### Setting the share of Si replaced by Sn to reach a chosen shear modulus in SiC (zinc blende)

This section looks at the shear modulus of SiC (zinc blende). We look for the share of Si replaced by Sn where it equals 118 GPa, within 4 GPa. All runs use LDA in VASP 6.6.1. Only the following settings are possible for the runs: 0, 25, 50, 75 and 100 %.

We begin with a run at 75 %. It gives 106 GPa. The result is too low. One run is not enough to show the direction. So we also run at 25 %, which gives 152 GPa. The results at 25 % and 75 % are on either side of the target. We try 50 %, which lies between them. This gives 126 GPa. The settings 50 % and 75 % are neighbours. The target of 118 GPa lies between their results. Neither result is within the tolerance. The closest one is 50 %, with 126 GPa. A straight line between the two results reaches the target at about 60 %.